## Finding the pressure that gives Pd (fcc) the longitudinal speed of sound I want

The question is at which pressure the longitudinal speed of sound of Pd (fcc) reaches 4.660 km/s, within 0.010 km/s, and PET-OMAD-S calculations in UPET 0.3.1 are used to find it. Keep in mind that the available settings are limited to 0, 2, 4, 6 and 8 GPa.

A first calculation at 0 GPa comes out at 4.526 km/s. The first run used the setting at the very end of the range, and its result was too low, so the search continued with the settings on the only side left, beginning with 4 GPa. It gave 4.665 km/s. That is within the tolerance of the target, so the search stops here. Interpolated from the runs, exactly 4.660 km/s corresponds to around 3.86 GPa.